Target: effective electron mass equal to 0.794 mₑ within 0.030 mₑ, among 11 crystals of space group I-4. Method LDA, code GPAW, one candidate per run. The band gap of each candidate is known from earlier calculations:

```json
[
  {"candidate": "Mg2SiSnAs4", "band gap (eV)": 1.1},
  {"candidate": "SrHfTiPbO6", "band gap (eV)": 2.5},
  {"candidate": "AlGaAg2Te4", "band gap (eV)": 0.7},
  {"candidate": "GaCu2BSe4", "band gap (eV)": 1.0},
  {"candidate": "LiGa2AgSe4", "band gap (eV)": 1.2},
  {"candidate": "ZrHfGe2O8", "band gap (eV)": 4.0},
  {"candidate": "Mg2SiSnN4", "band gap (eV)": 2.3},
  {"candidate": "LiAl2AgS4", "band gap (eV)": 2.7},
  {"candidate": "ZnGaInSe4", "band gap (eV)": 1.1},
  {"candidate": "Al2CdTe4", "band gap (eV)": 1.6},
  {"candidate": "BPSe4", "band gap (eV)": 0.8}
]
```

For crystals of space group I-4, previous results show a trend: larger band gap, mostly larger effective electron mass. The choice of candidates follows it. Starting with LiGa2AgSe4, the effective electron mass comes out as 0.133 mₑ. Below target, so the next candidate has a larger band gap: ZrHfGe2O8 at 4.0 eV. It gives 0.789 mₑ. This crystal meets the target within the tolerance. Total: two runs.